This section shows how to search a set of 16 crystals that contain sulfur for an effective electron mass of 0.239 mₑ, within 0.030 mₑ. The effective electron mass of each candidate is calculated in turn with LAK in VASP. The geometry of each crystal was fixed in advance by a relaxation with PBE+D3(BJ).

For each candidate, the minimum direct gap is known from earlier calculations and is shown below.

```
candidate          minimum direct gap (eV)
PtSnSe2S2 (Pm)                         1.0
Sc2SeS2 (P-3m1)                        1.9
WSeS (R3m)                             2.0
Sn3Se5S (R3)                           1.3
In4TeSeS2 (P3m1)                       0.9
ZrSn3Se4S4 (P3m1)                      1.5
Ga2In2Se3S (R3m)                       1.1
MoSeS (R3m)                            1.8
Hf3PtSe5S3 (P3m1)                      1.3
PtSnSe2S2 (P-3m1)                      1.4
Hf2SnSe3S3 (Cm)                        1.4
In2SeS (C2/m)                          1.4
BiSb3S6 (R3m)                          0.7
Al4TeSeS2 (P3m1)                       2.1
HfS2 (CdI2 type)                       2.4
Sn3Se2S4 (P3m1)                        1.8
```

Earlier results for crystals that contain sulfur show that those with a larger minimum direct gap mostly have a larger effective electron mass. We use this trend to guide our choice.

The first candidate is ZrSn3Se4S4, with a calculated effective electron mass of 0.527 mₑ. The result lies above the target. We therefore turn to PtSnSe2S2 (Pm), which has a smaller minimum direct gap of 1.0 eV, and obtain 0.701 mₑ. The value for PtSnSe2S2 (Pm) lies further from the target than before, so the minimum direct gap cannot be the only consideration. We nevertheless continue with the search. We are above the target, so we look for a smaller minimum direct gap. The choice falls on BiSb3S6, with 0.7 eV, which gives 0.252 mₑ. This crystal therefore meets the target of 0.239 mₑ, and the search is complete. It took three runs.